To find which of 13 films that contain oxygen has an ionisation energy of 4.93 eV within 0.10 eV, candidates are calculated one at a time with PBE in VASP. Earlier calculations give the band gap of each candidate, as listed below.

```
candidate	crystal structure	film	band gap (eV)
VCrO4(110)	Cmcm	9.3 Å	0.2
Ge6Sb2N4O3(110)	–	9 Å, Sb at the surface	0.4
GeSnO4(010)	P2_12_12	10.2 Å	1.3
CdSnO3(100)	C2/m	5.8 Å	1.0
HfTiO4(100)	C2/m	12.2 Å	2.2
AlInCu2O4(10-10)	P-3m1	8.1 Å	0.4
Mg2ZnCdO4(110)	P4mm	4.4 Å	1.4
ZnWO4(010)	P2/c	17.5 Å	2.9
Al2O3(010)	Pnnm	19.4 Å	3.2
YTaO4(010)	C2/c	11.1 Å	3.7
LuTaO4(010)	Pc	15.3 Å	3.8
MgSiO3(11-20)	R-3	4.8 Å	3.6
HfO2(001)	P2_1/c	5.2 Å	4.3
```

Earlier results for films that contain oxygen show that those with a larger band gap mostly have a higher ionisation energy. This guides the choice of the next candidate. For the first candidate, CdSnO3(100), the result is 6.98 eV. The result is above the target. The next candidate, VCrO4(110), has a smaller band gap of 0.2 eV and gives 4.96 eV. This is the crystal the search was looking for, found after two runs.